The density of BaClF (P4/nmm) is to be brought to 4.58 g/cm³, within 0.01 g/cm³, by choice of the biaxial strain in the (100) plane. Runs at several settings are calculated with AM05 in SIESTA. The runs are restricted to -1.5, -1, -0.5 and 0 %.

The first run is made at 0 %, and 4.53 g/cm³ is obtained.
It is known that stretching a crystal usually lowers its density. With the current value too low, the search was therefore moved to -0.5 %, which gave 4.56 g/cm³.
From a straight line through the last two results, the target is expected near -0.83 %. The run is made at -1 % and gives 4.58 g/cm³.
The target of 4.58 g/cm³ is reached within the tolerance. No further settings were tried.

A complete list of the runs described above is given in the following table, in order of execution.

```
strain (%)  density (g/cm³)
0                      4.53
-0.5                   4.56
-1                     4.58
```